**Finding the biaxial strain in the (11-20) plane that gives TaN (NiAs type) a chosen density**

We want the biaxial strain in the (11-20) plane at which TaN (NiAs type) has a density of 15.09 g/cm³. A deviation of up to 0.01 g/cm³ is acceptable. The calculations use SevenNet-l3i5 in SevenNet 0.13.0. Only the settings -1.5, -1, -0.5 and 0 % are open to us.

The first run, at 0 %, gives 15.00 g/cm³. At this point the value is too low. A known fact helps here: stretching a crystal usually lowers its density. It points the search toward −0.5 %. The value for −0.5 % is 15.09 g/cm³. This falls within the tolerance. No further runs are needed.